For PaYO4 (I4_1/amd), the question is which biaxial strain in the (001) plane gives a mean nearest-neighbour distance of 2.3127 Å within 0.0020 Å. It is answered with r2SCAN+D3(BJ) calculations, run in the unnamed code. Runs are possible at 0, +1.5, +3 and +4.5 %, and not at any setting in between.

The result of the first run, at 0 %, is 2.2971 Å. It is known that stretching a crystal usually moves its atoms apart. As the value obtained so far is too low, the search moves to +1.5 %, and the result there is 2.3115 Å. This meets the target of 2.3127 Å within the tolerance, and no further runs are needed.